### Reaching a target band gap in InAlN2 (P3m1) by adjusting the strain along [0001] under uniaxial stress

For InAlN2 (P3m1), the aim is a band gap of 0.40 eV, within 0.02 eV. The strain along [0001] under uniaxial stress is varied, and each setting is calculated with PBEsol in VASP. The accessible settings are limited to -1.5, 0, +1.5 and +3 %.

The initial run is made at 0 % and gives 0.63 eV. The result lies above the target. A single run gives no direction, so the next run is at -1.5 %. This yields 0.73 eV.

Drawing a straight line through the two latest points places the target near +3.5 %. The run is made at +3 %, the nearest available setting, and gives 0.40 eV. This meets the target of 0.40 eV within the tolerance. Three runs were needed in total.